Using LDA in the unnamed plane-wave code, we calculated the formation energy of one candidate at a time, looking among 10 crystals that contain tellurium for a value of −0.4047 eV/atom within 0.0200 eV/atom. The known mean atomic mass of each candidate is given below.

| candidate | mean atomic mass (u) |
|---|---|
| Hg6TeSe3S2 (P3m1) | 136 |
| ZnTe (zinc blende) | 96 |
| PtTe2 (CdI2 type) | 150 |
| InMo3Te3 (P6_3/m) | 112 |
| AlAgTe2 (I-42d) | 98 |
| MgSnTeS (R3m) | 76 |
| Zn4TeSe2S (I-42m) | 72 |
| LiAlTe2 (Amm2) | 72 |
| FeRuTe4 (P2/m) | 111 |
| WTeO6 (R-3) | 51 |

The choice was guided by earlier results for crystals that contain tellurium: among them, a higher mean atomic mass mostly came with a higher formation energy.

A first run was made for MgSnTeS, giving −0.7332 eV/atom. The last value fell short of the target, so ZnTe, with its higher mean atomic mass of 96 u, was calculated next, giving −0.3931 eV/atom. With the value inside the tolerance around the target of −0.4047 eV/atom, this crystal was the answer, found after two runs.